We sought the share of Cu replaced by Pt at which the density of TaAl2Cu (I4/mmm) reaches 7.9 g/cm³, within 0.2 g/cm³, using PBE calculations in VASP. The calculations are limited to 0, 25, 50, 75 and 100 %.

A first calculation at 25 % yielded 8.7 g/cm³.

The value was too high, but one run cannot show the direction. We therefore ran a second calculation at 0 % and obtained 7.9 g/cm³.

This meets the tolerance. In total, the search required two runs.